The band gap of crystals of space group C2 and the search for a target value

This section describes a search among 12 crystals of space group C2 for a band gap of 3.440 eV, allowing 0.200 eV. Candidates are calculated one at a time with PBE in GPAW 26.7.0. The atomic positions and cell shapes had already been relaxed with r2SCAN before the present calculations. For every candidate we already know the mean atomic mass, as given in the following table.

```
candidate      mean atomic mass (u)
HfSnTe2Se2                      118
V2Pb3O8                          65
CdSi2SnO7                        36
Sn2TeS3                          77
LaLuSi2O7                        44
Ti3TaSi4Ge4                      61
SiGeO4                           27
Ti2Ta2NbVSi12                    52
Ta2AsPO10                        45
SiGe3O8                          31
Si11Sn                           36
Si2GeSnO8                        31
```

Earlier results for crystals of space group C2 show that those with a higher mean atomic mass mostly have a smaller band gap. We use this to guide the choice among the candidates.

The search opens with HfSnTe2Se2, which gives 0.382 eV. We are below the target, so a crystal with a lower mean atomic mass comes next. For Sn2TeS3, with 77 u, the value is 1.467 eV. The result lies below the target, and we therefore turn to a crystal with a lower mean atomic mass: Ta2AsPO10, whose mean atomic mass is 45 u. It gives 3.472 eV. The result agrees with the target within the tolerance, so the search ends with this crystal.